### Finding a crystal with a given Debye temperature among crystals of two elements

Among 11 crystals of two elements, we look for one with a Debye temperature of 622.4 K ± 30.0 K. Candidates are calculated one by one with AM05 in SIESTA.

The candidates and their known mean atomic masses:

```
candidate           mean atomic mass (u)
TiC (rock salt)                    29.94
Nb2O5 (C2/m)                       37.97
YP (rock salt)                     59.94
YBi (rock salt)                   148.94
NaIn3 (Cu3Au type)                 91.86
LiAl (Fd-3m)                       16.96
HfSi2 (Fddd)                       78.22
YS (rock salt)                     60.48
HfC (rock salt)                    95.25
YSb (rock salt)                   105.33
VN (rock salt)                     32.47
```

Earlier calculations on crystals of two elements show mean atomic masses and Debye temperatures mostly moving in opposite directions: a higher mean atomic mass tends to come with a lower Debye temperature. The search relies on this.

1. The first candidate is Nb2O5, with a Debye temperature of 347.4 K.
2. The result lies below the target. A crystal with a lower mean atomic mass comes next, LiAl (16.96 u), and gives 613.8 K.

This crystal is the one that was looked for, so the search ends after two runs.